This page tracks a search: what biaxial strain in the (001) plane brings the longitudinal speed of sound of SiGe (Pmma) to 6.34 km/s, to within 0.01 km/s? The calculations use PBEsol in Quantum ESPRESSO. Only -1.5, -1, -0.5 and 0 % are available as settings for the runs.

At -1 %, the first calculation yields 6.37 km/s. This is too high, and one run does not show which way to go, so we try 0 % next. It gives 6.30 km/s. Fitting a straight line to the last two runs puts the target near -0.57 %. We take -0.5 %, the closest setting, which yields 6.34 km/s. With this result inside the tolerance, the search is complete.